This search covers 15 crystals that contain oxygen. The goal is a mean nearest-neighbour distance of 1.823 Å, within 0.020 Å. Each candidate is calculated in turn with PET-MAD-S 1.6 in UPET 0.3.1. The mean atomic masses of all candidates are known in advance. They are shown below.

```
candidate          mean atomic mass (u)
BaCaZrHfO6 (Pmmm)                  54.3
WSnO5 (Pm)                         54.6
CuBiSeO (P4/nmm)                   91.9
TiGeO4 (I-4m2)                     30.7
W3GeO8 (Pmmm)                      62.7
ReMoO6 (P42_12)                    47.3
Hf3TiO8 (P2/m)                     59.3
V2O (C222)                         39.3
Zr2TiPb3O9 (Amm2)                  66.4
MgGeO3 (C2/c)                      29.0
Hf3TiO8 (P4/mmm)                   59.3
ZrHfTa2O8 (Pm)                     63.3
Si3Sn9O16 (C222)                   50.3
RbAgO (I4/mmm)                     69.8
Ti2SnO6 (C2)                       34.5
```

For crystals that contain oxygen, earlier data link mean atomic mass and mean nearest-neighbour distance. A higher mean atomic mass mostly comes with a larger mean nearest-neighbour distance. The search follows this link. First, Si3Sn9O16 is calculated. It gives 1.915 Å. The result is above the target. The next candidate should have a lower mean atomic mass. That is ReMoO6, at 47.3 u, which gives 1.826 Å. The result is within the tolerance of the target. This crystal is the answer, found after two runs.